# Ba2SnO4 (I4/mmm) and the biaxial strain in the (001) plane needed for a target minimum direct gap

We look for the biaxial strain in the (001) plane that brings the minimum direct gap of Ba2SnO4 (I4/mmm) to 3.222 eV, within 0.010 eV, using PBE calculations in FLEUR. All calculations start from crystal structures that PBEsol has already relaxed. We can compute the crystal only at -1.5, 0, +1.5 and +3 %.

The search opens at +3 % with a result of 2.951 eV. The search starts at an extreme setting, and the value there is too low. That leaves only one direction to go. Setting 0 % comes next and yields 3.126 eV.

A straight line through the last two runs reaches the target at about -1.6 %. The nearest available setting is -1.5 %, and it gives 3.219 eV. This one is within the tolerance, and the search finishes.